**Biaxial strain in the (001) plane required for a given volume per atom of K2MgH4 (I4/mmm)**

Calculations with SevenNet-0 in SevenNet 0.13.0 determine which biaxial strain in the (001) plane brings the volume per atom of K2MgH4 (I4/mmm) to 16.37 Å³, within 0.03 Å³. The available settings are restricted to 0, +1.2, +2.4 and +3.6 %.

The search starts at 0 %, which gives 15.96 Å³. So far the result is too low. It is known that stretching a crystal usually gives it more volume. The next setting is therefore +2.4 %, and it yields 16.35 Å³. That lies within the tolerance, so no further run is needed. Total: two runs.